Question for this entry: which of the 14 crystals that contain sulfur reaches a band gap of 5.25 eV (within 0.20 eV)? Each candidate gets its own GLLB-SC calculation in GPAW. Before these runs, the structures were relaxed with PBE. I list the known mean atomic mass of every candidate here:

| candidate | mean atomic mass (u) |
|---|---|
| Ge2SeS (Pmm2) | 64.07 |
| Na5AuSO2 (P4/mmm) | 41.78 |
| Si2Se3S (C2) | 54.19 |
| RuS2 (Pa-3) | 55.06 |
| Zn2CdS3 (I-4m2) | 56.56 |
| CdHgS2 (R3m) | 94.28 |
| Ge2TeS (Pm) | 76.23 |
| BaZrS3 (Pnma) | 64.95 |
| Zn2CdHg3S6 (P3m1) | 86.44 |
| Li3PS4 (I-42m) | 22.50 |
| CdS (wurtzite) | 72.23 |
| Cd2SeS (P-4m2) | 83.96 |
| CdPbS2 (P3m1) | 95.93 |
| MgS (rock salt) | 28.18 |

Among crystals that contain sulfur, a higher mean atomic mass has mostly gone with a smaller band gap in earlier results, so I let that guide the choice.

First run: Cd2SeS, with a band gap of 1.67 eV.

To bring the value up I chose MgS, whose mean atomic mass of 28.18 u is lower. Its result is 5.37 eV.

This is within tolerance, so the search ends here after two runs.